The task is to find the pressure at which Sr2CaMoO6 (Fm-3m) has a mean nearest-neighbour distance of 2.1563 Å, within 0.0010 Å, using PBE in VASP. Calculations are available only at the following settings: 0, 1.5, 3 and 4.5 GPa.

The search begins at 0 GPa, with a result of 2.1590 Å. The result is too high, and because pressure usually brings the atoms closer together, the next setting is 3 GPa. It yields 2.1456 Å. The target lies between the results at 0 GPa and 3 GPa, so the next run is at 1.5 GPa. It gives 2.1521 Å. No available setting meets the target of 2.1563 Å. The results for the neighbouring settings 0 GPa and 1.5 GPa bracket it, but neither lies within the tolerance. The closest is 0 GPa, with 2.1590 Å. A straight line between the two results reaches the target at about 0.6 GPa.